Matching a required work function within films that contain sodium

The question is which of these 9 films that contain sodium has a work function of 4.9 eV, within 0.1 eV. The work function is calculated with PBEsol in VASP 6.6.1, one candidate at a time. Here is the mean nearest-neighbour distance of each candidate, taken from earlier calculations:

| candidate | crystal structure | film | mean nearest-neighbour distance (Å) |
|---|---|---|---|
| NaMgCd6(0001) | – | 10 Å, Na at the surface | 3.05 |
| Na2CdBi3(110) | – | 14 Å, Cd at the surface | 3.33 |
| NaO2(010) | Pnnm | 8.3 Å | 1.66 |
| Na2LiSbO4(11-20) | P-6m2 | 5.4 Å | 1.94 |
| CsRb3Na2(010) | – | 13 Å, Na at the surface | 4.46 |
| NaPd3(100) | I4/mmm | 5.9 Å | 2.68 |
| Na2CdFeAs2(001) | P-4m2 | 7.2 Å | 2.78 |
| NaNbSe2(11-20) | P6_3/mmc | 5.3 Å | 2.61 |
| NaNiSe2(001) | C2/c | 4.9 Å | 2.39 |

For films that contain sodium, earlier results link a larger mean nearest-neighbour distance to a smaller work function in most cases. This is used to pick the next candidate. First up is Na2CdBi3(110). Its work function comes out at 4.3 eV. The result is below the target, so I moved to a crystal with a smaller mean nearest-neighbour distance, namely Na2CdFeAs2(001) at 2.78 Å. It gives 2.3 eV. Against the rule of thumb, Na2CdFeAs2(001) took the value further from the target. Clearly the mean nearest-neighbour distance does not decide everything, and the search continues. To bring the value up, the next candidate has a smaller mean nearest-neighbour distance: Na2LiSbO4(11-20) (1.94 Å). The result is 4.2 eV. Too low. The next candidate is NaO2(010), whose mean nearest-neighbour distance is smaller at 1.66 Å, and it gives 4.8 eV. That result is within the tolerance of the target, so this is the crystal the search was after.